**Share of Si replaced by Ga needed to reach a target distance to the site's neighbours in TiWSi2 (P-6m2)**

At which share of Si replaced by Ga does the distance to the site's neighbours of TiWSi2 (P-6m2) reach 2.836 Å, within 0.003 Å? This is answered here by calculations with r2SCAN in VASP 6.6.1. The runs were limited to 0, 5.56, 12.5 and 25 %, and any answer has to be chosen from among these settings.

Run one is made at 5.56 %. It gives 2.786 Å.

Since the result is too low and a single run gives no direction, the next calculation is at 0 %. The result is 2.779 Å.

The value moved away from the target, so the next calculation goes the other way, to 12.5 %. The result is 2.824 Å.

The direction was right but the step too short. A run further on, at 25 %, gives 2.835 Å.

This is within the tolerance, so the search ends here.

The complete set of runs described here is given in the table that follows, in chronological order.

```
share replaced (%)  mean distance to neighbours (Å)
5.56                                          2.786
0                                             2.779
12.5                                          2.824
25                                            2.835
```